Screening crystals of the ReO3 type for a target lattice parameter a

The question is which of 9 crystals of the ReO3 type has a lattice parameter a of 4.1434 Å, within 0.0600 Å. The lattice parameter a is calculated with PBEsol in VASP, one candidate at a time. The table below gives the known mean atomic mass of each candidate.

| candidate | mean atomic mass (u) |
|---|---|
| Cu3N | 51.16 |
| ZrO3 | 34.81 |
| In3Bi | 138.36 |
| CuAu3 | 163.61 |
| WS3 | 70.00 |
| AlCu3 | 54.41 |
| WSe3 | 105.19 |
| InSb3 | 120.03 |
| PdGe3 | 81.08 |

A rule of thumb from earlier work on crystals of the ReO3 type: where the mean atomic mass is higher, the lattice parameter a is mostly larger. This guides the choice here. For InSb3, the first one tried, the lattice parameter a is 5.6172 Å. We are above the target, so I chose ZrO3, which has a lower mean atomic mass (34.81 u). The calculation gives 4.1301 Å. So this crystal is the one, found after two runs.